The goal was to find, among 12 crystals of space group R-3m, a crystal with a mean nearest-neighbour distance of 2.6361 Å, give or take 0.0300 Å. Candidates were calculated one by one with PBE in VASP 6.6.1. Before the search, the mean atomic mass was on hand for all candidates:

| candidate | mean atomic mass (u) |
|---|---|
| Mn2BrN | 51 |
| Nb3Al3N8 | 34 |
| Li2NiAg4Pt | 87 |
| Al3P3N8 | 20 |
| SrPbF4 | 62 |
| AlCo | 43 |
| LaTaO4 | 64 |
| Zr3NbC4 | 52 |
| Y4GaN5 | 50 |
| SrCaO2 | 40 |
| Sr2NF | 52 |
| Sc8AlBN10 | 27 |

The choice of candidates drew on a pattern seen earlier in crystals of space group R-3m: where the mean atomic mass was higher, the mean nearest-neighbour distance was mostly larger as well.

The search began with Zr3NbC4, which gave 2.3116 Å. That was too low, so the next candidate had a higher mean atomic mass: LaTaO4, with 64 u. It gave 2.1433 Å. Contrary to the rule of thumb, LaTaO4 took the value further from the target. The mean atomic mass alone did not decide the outcome, and the search continued. With the result too low, the next pick was Li2NiAg4Pt, whose mean atomic mass was higher at 87 u. It gave 2.6590 Å. With that result, the search had found its crystal after three runs.